Finding the biaxial strain in the (110) plane at which Sr2ZrSnO6 (P4/m) reaches a given minimum direct gap

We want to find the biaxial strain in the (110) plane that brings the minimum direct gap of Sr2ZrSnO6 (P4/m) to 3.91 eV, with a tolerance of 0.01 eV, using PBEsol calculations in GPAW 26.7.0. The setting cannot be varied freely here, because results can be obtained at -1, -0.5, 0, +0.5 and +1 % and at no other values.

At 0 %, the starting point, the result is 3.83 eV. We are below the target and do not yet know the direction to move in, so we calculate at +0.5 % as well and get 3.79 eV.

Drawing a straight line through the last two results, we expect the target near −1.00 %. We therefore run at −1 %, the closest setting available, and obtain 3.92 eV. This is within the tolerance of the target, so the search ends here.